## Mean nearest-neighbour distance of MgWN2 (P6_3/mmc) as a function of biaxial strain in the (0001) plane

At which biaxial strain in the (0001) plane does the mean nearest-neighbour distance of MgWN2 (P6_3/mmc) reach 2.1544 Å, within 0.0010 Å? MACE-MPA-0 calculations in MACE 0.3.16 are used to find out. Only -1, 0, +1 and +2 % can be used as settings for the runs.

At +2 %, the first calculation yields 2.1785 Å. Because stretching a crystal usually moves its atoms apart, a value that is too high points to +1 % as the next setting. That run gives 2.1710 Å. By a linear estimate, the target lies at about -1.2 %. The next run uses -1 %, the nearest available, and gives 2.1543 Å. This is within the tolerance, so the search ends after three runs.